Target change in volume per atom for Ni2CuSn (Amm2): search over pressure

The aim is to find the pressure at which the change in volume per atom of Ni2CuSn (Amm2) reaches -1.41 %, within 0.20 %. This is determined by calculations with CHGNet 0.3.0 in the chgnet package. Runs can be performed at 1.5, 3, 4.5 and 6 GPa, and at no other setting.

The first run, at 1.5 GPa, gives -1.03 %. The first run used the extreme setting at one end of the available range, and its value was already too high. Only settings on one side of it could therefore bring the value down, and the next run used 4.5 GPa, which gave -2.77 %. The runs at 1.5 GPa and 4.5 GPa enclose the target, so the next run is placed at 3 GPa, yielding -1.97 %. The search ends without a match. The settings 1.5 GPa and 3 GPa are adjacent, and their results bracket the target of -1.41 %, yet both fall outside the tolerance. The closest result, -1.03 %, belongs to 1.5 GPa. A straight line between the two results meets the target at approximately 2.1 GPa.